# On the pressure required for a given density of Sb (Pm-3m)

For Sb (Pm-3m), the pressure is sought at which the density comes to 7.16 g/cm³, within 0.03 g/cm³. Each run is a calculation with WC in Quantum ESPRESSO. The set of settings at which calculations were possible is limited to 0, 1.5, 3, 4.5 and 6 GPa.

At 0 GPa, the initial run yields 6.97 g/cm³. Given that the present result is too low, and given that pressure raises the density, the appropriate next setting is 3 GPa. It gives 7.30 g/cm³. Drawing a straight line through the two most recent results suggests about 1.7 GPa. The run is therefore made at 1.5 GPa, the nearest available setting, and yields 7.14 g/cm³. Since this agrees with the target of 7.16 g/cm³ to within the tolerance, the search concludes after three runs.